The task is to find, among 14 crystals of space group P4/mmm that contain oxygen, one whose elastic constant C44 is 54.5 GPa, within 2.0 GPa. I calculate candidates one by one with SevenNet-l3i5 in SevenNet.

Earlier calculations give the volume per atom for each candidate, listed below.

| candidate | volume per atom (Å³) |
|---|---|
| LaFeSO2 | 14.76 |
| ReMoO6 | 13.88 |
| Ba3HfSn2O9 | 14.74 |
| KGdRu2O6 | 12.37 |
| La2MgGeO6 | 11.95 |
| Ba2HfNbO6 | 14.62 |
| LiInO | 13.46 |
| SrCaRu2O6 | 12.38 |
| BaZrAl2O6 | 10.77 |
| Ba2TaCoO6 | 13.82 |
| Ba2CeNbO6 | 16.26 |
| ZrHfGe2O6 | 13.96 |
| TaNbO4F2 | 15.72 |
| NaLaZr2O6 | 14.38 |

The choice follows a trend from earlier results for crystals of space group P4/mmm that contain oxygen: a larger volume per atom mostly comes with a lower elastic constant C44. The first candidate is TaNbO4F2, with an elastic constant C44 of 30.6 GPa. The result falls short, so a crystal with a smaller volume per atom comes next. For NaLaZr2O6 (14.38 Å³) I get 48.1 GPa. Going by a straight line through the last two results, the target lies near a volume per atom of 13.89 Å³. The closest remaining candidate is ReMoO6, at 13.88 Å³, which gives 54.1 GPa. It falls within the tolerance, so this crystal is the one, found after three runs.